This search looked for a crystal among 10 crystals of space group P4/mmm whose linear thermal expansion coefficient at 300 K was 5.3 ×10⁻⁶/K to within 0.5 ×10⁻⁶/K. Each candidate was calculated separately with PET-OMAD-S in UPET 0.3.1. Values of shear modulus for each candidate, taken from earlier calculations, were as follows.

| candidate | shear modulus (GPa) |
|---|---|
| PdPt | 56 |
| ScZrN2 | 168 |
| Y2SbP | 44 |
| HfNbC2 | 160 |
| Mg4GeSn | 28 |
| AuPd | 37 |
| VPt | 155 |
| PdRu | 128 |
| TiAlN2 | 180 |
| K2PtBr4 | 7 |

In earlier results for crystals of space group P4/mmm, a smaller linear thermal expansion coefficient at 300 K was mostly found where the shear modulus was higher. This trend guided the search. For the first candidate, PdPt, the calculated linear thermal expansion coefficient at 300 K was 10.5 ×10⁻⁶/K. Being too high, the value called for a crystal with a higher shear modulus. PdRu, at 128 GPa, was chosen and gave 10.1 ×10⁻⁶/K. To bring the value down toward the target, VPt was taken next for its higher shear modulus of 155 GPa. The result was 7.9 ×10⁻⁶/K. Since the last result exceeded the target, ScZrN2 was tried next, as its shear modulus of 168 GPa was higher. It gave 6.1 ×10⁻⁶/K. The last two results, joined by a straight line, suggested a shear modulus of about 174 GPa. The next run was therefore for TiAlN2, at 180 GPa, and gave 5.5 ×10⁻⁶/K. The target was met by TiAlN2, at 5.5 ×10⁻⁶/K, after five runs in total.